Here we search 11 crystals that contain magnesium for one whose band gap comes to 6.16 eV within 0.30 eV. Calculations with HSE06 in the unnamed plane-wave code are run for one candidate at a time. The structures themselves come from an earlier relaxation with r2SCAN, not from the method used for the properties. Here are the candidates with their mean atomic mass, which is known in advance.

| candidate | mean atomic mass (u) |
|---|---|
| MgSc2GeO6 (P2_1/c) | 28 |
| Mg5ZnO6 (Amm2) | 24 |
| MgNbPt2 (P4/mmm) | 127 |
| MgSiAs2 (I-42d) | 51 |
| Mg2SiGeO6 (C2/m) | 25 |
| Mg2TaN3 (C2/m) | 45 |
| MgO2 (Pa-3) | 19 |
| Ca2MgSe3 (Cc) | 57 |
| BaMgAgGe2 (I-4m2) | 83 |
| MgO (P4_2/mnm) | 20 |
| Mg3ZnS4 (P-43m) | 33 |

To choose among the candidates, we relied on a trend seen in earlier results for crystals that contain magnesium: a higher mean atomic mass mostly goes with a smaller band gap. Our first choice is BaMgAgGe2, with a calculated band gap of 0.00 eV. We need to bring the value up, so the next crystal should have a lower mean atomic mass. We pick MgO (20 u) and get 5.12 eV. Since we are below the target, we look for a lower mean atomic mass. For MgO2 it is 19 u, and the result is 6.35 eV. This is the crystal we were looking for, so the search ends here after three runs.